Which share of Cu replaced by Ag brings the volume per atom of CdCu2SnSe4 (I-42m) to a set value?

Which share of Cu replaced by Ag gives CdCu2SnSe4 (I-42m) a volume per atom of 24.9 Å³, to within 0.2 Å³? Runs with PBEsol in GPAW 26.7.0 settle the question. You can run the calculation only at 0, 25, 50, 75 and 100 %.

The search begins at 50 %, which gives 25.5 Å³. This lies too high. To learn which way the value moves, a second run at 100 % follows, giving 27.2 Å³. A straight line through the two latest points meets the target at roughly 32 %. At 25 %, the nearest setting, the result is 24.8 Å³. That meets the target within the tolerance. The search ends here, after three runs.